This search varies the strain along [001] under uniaxial stress for CaTiO3 (Pnma) until its uniaxial stress comes within 0.20 GPa of -2.43 GPa. Each run uses WC in SIESTA. Runs are possible only at -1, -0.5, +0.5 and +1 %.

The first try uses -0.5 % and yields -1.23 GPa. The current result is too high. It is known that more stretching needs more tensile stress. This points to -1 %, which gives -2.43 GPa. With this result inside the tolerance, the search ends. It takes two runs in all.